The search covers 11 crystals of space group I4/mmm, looking for a density of 3.31 g/cm³ with a tolerance of 0.20 g/cm³. Each candidate is calculated separately with PBEsol in VASP. The mean atomic mass of each candidate is already known and listed below.

```
candidate   mean atomic mass (u)
Ni2PtSi6                    53.4
In2CdAg5                   110.2
Zr2Ag                       96.8
Pb5Se3S2                   133.7
Zr2HfO6                     50.8
In2CuSn2                   106.1
Al3Cu                       36.1
Sn4PbTe4Se                 127.1
Li3Ag                       32.2
Cs2SnI4Cl2                 107.0
Sr3Mo2O7                    47.2
```

Earlier results for crystals of space group I4/mmm show that those with a higher mean atomic mass mostly have a higher density, and this guides the choice of candidates.

Cs2SnI4Cl2 comes first and gives 4.47 g/cm³. A value that is too high calls for a lower mean atomic mass, so In2CuSn2, whose mean atomic mass is 106.1 u, is calculated next, giving 7.72 g/cm³. Against the rule of thumb, the value for In2CuSn2 is further from the target than before. The mean atomic mass is therefore not all that counts, and further candidates follow. The next candidate, Li3Ag, has a lower mean atomic mass of 32.2 u, chosen because the last result was too high. Its result is 3.32 g/cm³. This crystal meets the target of 3.31 g/cm³, so the search ends after three runs.